The task is to find the biaxial strain in the (11-20) plane at which Si4SnC5 (R3m) has a volume per atom of 11.9 Å³, to within 0.1 Å³. I use PET-OMAD-S+D3(BJ) in UPET for the runs. Only the following settings can be used for a run: 0, +1.2, +2.4 and +3.6 %.

Starting at +1.2 %, I get 11.4 Å³. At this point the result was too low. It is known that stretching a crystal usually gives it more volume, so the next run used +3.6 % and gave 11.9 Å³. That is within the tolerance, so the search stops here.